For GaBAsP (R3m), the biaxial strain in the (0001) plane is varied until the volume per atom lies within 0.05 Å³ of 16.93 Å³. The volume per atom at each setting is calculated with r2SCAN in VASP. Runs are available only at -1.2, 0, +1.2 and +2.4 %.

The search starts at +1.2 %, where the value is 17.28 Å³. The current value is too high, and stretching a crystal usually gives it more volume. This points to -1.2 % as the next setting. It gives 16.59 Å³. The last two results, joined by a straight line, point to about 0.0 %. We run the nearest available setting, 0 %, and obtain 16.93 Å³. The result matches the target of 16.93 Å³ within the tolerance, so the search stops after three runs.